Search over the share of Nb replaced by Ta for Rb2KNb3O9 (P3m1), target formation energy −2.5800 eV/atom, tolerance 0.0070 eV/atom. Method HSE06, program unnamed. The calculations can be done at 0, 33.3, 66.7 and 100 % and at no other settings.

The first calculation, at 66.7 %, yields −2.6206 eV/atom.
Too low. One run does not show which way to go, so a second run at 33.3 %: −2.5756 eV/atom.
The target was −2.5800 eV/atom, and this result is within tolerance. Done.